### Tuning the band gap of TaTlCu2S4 (Ama2) by biaxial strain in the (001) plane

The aim is to find the biaxial strain in the (001) plane that brings the band gap of TaTlCu2S4 (Ama2) to 1.765 eV, to within 0.010 eV. Calculations use PBE in VASP. The structures had been relaxed beforehand with PBEsol. We can run at -2.4, -1.2, 0, +1.2 and +2.4 % only.

First, at 0 %: 1.698 eV.

Since the result falls short and a single run cannot show the direction, we probe +1.2 %. The result is 1.764 eV.

The target of 1.765 eV is thus met within the tolerance after two runs.